# Finding the biaxial strain in the (0001) plane at which WMoSe3S (P3m1) reaches a chosen mean nearest-neighbour distance

Calculations with PBE+D3(BJ) in GPAW are used to find out which biaxial strain in the (0001) plane brings the mean nearest-neighbour distance of WMoSe3S (P3m1) to 2.489 Å, to within 0.001 Å. No settings other than -2.25, -1.5, -0.75 and 0 % can be used in the calculations.

The value at -1.5 %, the first setting tried, is 2.480 Å. The current result is too low. From physics it is known that stretching a crystal usually moves its atoms apart. Following this, the next run used -0.75 % and gave 2.484 Å. Following a straight line through the last two points, the target should be reached at about +0.19 %. At 0 %, the closest setting available, the result is 2.488 Å. With this value inside the tolerance, the search is finished.